## Pd2TeSe (P-6m2): finding the biaxial strain in the (11-20) plane that gives a chosen Fermi velocity

The task is to find the biaxial strain in the (11-20) plane that gives Pd2TeSe (P-6m2) a Fermi velocity of 4.886 ×10⁵ m/s, to within 0.006 ×10⁵ m/s. The Fermi velocity is calculated with PBE in VASP. The available runs are limited to -1, 0, +1 and +2 %.

The search starts at 0 %, where the value is 4.997 ×10⁵ m/s. With the value above the target, a probe at +2 % follows. It returns 4.890 ×10⁵ m/s. This lies within the tolerance. The search ends here.